Question: which of 12 crystals of space group Imma has a mean nearest-neighbour distance of 2.1945 Å, within 0.0400 Å? The mean nearest-neighbour distance is calculated for one candidate at a time, with PET-OMat-S in UPET 0.3.1. Known mean atomic masses of the candidates:

| candidate | mean atomic mass (u) |
|---|---|
| Si4Sn | 46.21 |
| TiZnNiO4 | 33.71 |
| Cd2SnO4 | 58.22 |
| SrAg2 | 101.12 |
| LiNbFeO4 | 31.38 |
| SiGeSn | 73.14 |
| PdPbO2 | 86.40 |
| YZnPb | 120.50 |
| Mg2SnO4 | 33.05 |
| SrPdPt | 129.71 |
| SrTiMnSe4 | 72.33 |
| TiSnSe4 | 80.41 |

For crystals of space group Imma, earlier results link a higher mean atomic mass with a larger mean nearest-neighbour distance in most cases. Candidates are picked with this in mind.

First candidate: SrTiMnSe4, with a mean nearest-neighbour distance of 2.6090 Å. Since the value is too high, a crystal with a lower mean atomic mass is chosen next. This is TiZnNiO4, with 33.71 u, and it gives 1.9864 Å. The last two results, joined by a straight line, point to a mean atomic mass of about 46.62 u. Taking Si4Sn, at 46.21 u, gives 2.4317 Å. Search ends without a match. From the results so far and the rule guiding the search, the wanted crystal should have a mean atomic mass between 33.71 u and 46.21 u, but none of the untried candidates falls in that range. Closest result: TiZnNiO4, with 1.9864 Å. Total: three runs.